### Nb3W3C5 (Cm): finding the share of Nb replaced by Ta that gives a chosen density

The task is to find the share of Nb replaced by Ta that gives Nb3W3C5 (Cm) a density of 15.07 g/cm³, to within 0.20 g/cm³. The density is calculated with optB88-vdW in SIESTA. The available runs are limited to 0, 33.3, 66.7 and 100 %.

The search starts at 33.3 %, where the value is 12.49 g/cm³. This is too low. One run does not show which way to go, so a second run follows at 0 %. It gives 11.36 g/cm³. This moved the result further from the target. The opposite side is tried next, at 66.7 %, with a result of 13.72 g/cm³. A further step in the same direction is needed. The run at 100 % gives 15.08 g/cm³. The tolerance is satisfied. The search therefore ends.